Finding a crystal with a chosen longitudinal speed of sound among crystals that contain aluminium

This search covers 11 crystals that contain aluminium. The target is a longitudinal speed of sound of 4.0 km/s, within 0.1 km/s, calculated with CHGNet 0.3.0 in the chgnet package for one candidate at a time. Each candidate's mean atomic mass is known beforehand and given in the table.

| candidate | structure | mean atomic mass (u) |
|---|---|---|
| DyAl2 | cubic Laves | 72.2 |
| Sr2VAlO6 | Fm-3m | 34.9 |
| AlSb | wurtzite | 74.4 |
| La2AlRuO6 | P4/mmm | 50.2 |
| AlCo | CsCl type | 43.0 |
| ScAl2 | cubic Laves | 33.0 |
| AlAs | wurtzite | 51.0 |
| AlRh | CsCl type | 64.9 |
| AlP | wurtzite | 29.0 |
| AlIn3N4 | R3m | 53.4 |
| AlIn3P4 | P-43m | 61.9 |

Within crystals that contain aluminium, earlier data show that crystals with a higher mean atomic mass mostly have a lower longitudinal speed of sound. This is used to direct the search.

For the first candidate, ScAl2, the longitudinal speed of sound is found to be 5.4 km/s. Since the result is too high, AlAs is chosen next for its higher mean atomic mass of 51.0 u. The result is 4.6 km/s. From a straight line through the last two points, a mean atomic mass of about 64.5 u is expected to meet the target. AlRh comes closest at 64.9 u and gives 5.1 km/s. Against the rule of thumb, AlRh lies further from the target. Other factors besides the mean atomic mass evidently play a part, and the search goes on. As the value is above the target, AlSb is tried next, having a higher mean atomic mass (74.4 u). It yields 3.8 km/s. A straight line through the last two results puts the target at a mean atomic mass of about 72.9 u. Of the candidates left, DyAl2 comes nearest (72.2 u), and it gives 4.0 km/s. This lies within the tolerance of the target, and the crystal is the one looked for. The search ends after five runs.